Which of 14 crystals of space group Cmmm that contain gallium has a volume per atom of 15.390 Å³, within 0.400 Å³? The volume per atom is calculated for one candidate at a time. The calculations use PET-OMAD-S in UPET. No calculation is needed for the mean atomic mass. It is known for every candidate, as listed.

\begin{tabular}{lr}
\hline
candidate & mean atomic mass (u) \\
\hline
LiGa2As2 & 59.25 \\
Ga2CdAs2 & 80.34 \\
LaGa2Pd & 96.19 \\
Y2Sc4AlGaN8 & 35.40 \\
Sc7GaN8 & 31.03 \\
Ga3Ni5 & 62.83 \\
ScAlGa2N4 & 33.43 \\
Nb5Ga13 & 76.16 \\
LaGa2Ni & 84.26 \\
VGaS4 & 41.48 \\
Ti4Al3Ga & 42.77 \\
MgGa2As2 & 62.72 \\
VGaO4 & 30.78 \\
SrCaGa8 & 68.55 \\
\hline
\end{tabular}

For crystals of space group Cmmm that contain gallium, earlier results link two properties. When the mean atomic mass is higher, the volume per atom is mostly larger. The search follows this trend.

Start with LiGa2As2. The calculation gives 18.163 Å³. The value is too high. The next crystal, Ti4Al3Ga, has a lower mean atomic mass: 42.77 u. It gives 15.578 Å³. The value lies within the tolerance. The crystal we wanted has been found.